Calculations with PBE in GPAW are used to find the pressure at which the maximum atomic spin moment of FeNiPdPt (Pmmm) equals 3.055 μB to within 0.005 μB. The available settings are limited to 0, 4, 8 and 16 GPa, and no runs are possible in between.

Starting at 0 GPa, the result is 3.150 μB. Setting 8 GPa was chosen next. The first run, at the end of the available range, had given a value above the target, which leaves only settings on one side. The run with 8 GPa gives 3.104 μB.

A straight line through the last two runs reaches the target at about 16.5 GPa. The nearest available setting, 16 GPa, gives 3.058 μB. This is within tolerance of the target, and the search ends.

The runs described above are listed below in the order in which they were carried out.

| pressure (GPa) | max. spin moment of an atom (μB) |
|---|---|
| 0 | 3.150 |
| 8 | 3.104 |
| 16 | 3.058 |